For SiGe3Sn2N8 (Cm), which strain along [001] under uniaxial stress gives a mean nearest-neighbour distance of 1.9486 Å, within 0.0008 Å? I find out by running PBEsol calculations in VASP. Runs are available at -2.4, -1.2, 0, +1.2 and +2.4 % and at no other setting.

Starting at 0 %, I obtain 1.9462 Å. The current result is too low. I use the fact that stretching a crystal usually moves its atoms apart to choose the side, and run +2.4 %. The result is 1.9515 Å. A straight line through the last two runs reaches the target at about +1.1 %. The nearest setting available is +1.2 %, and it gives 1.9489 Å. The result lies within the tolerance, so I am done after three runs.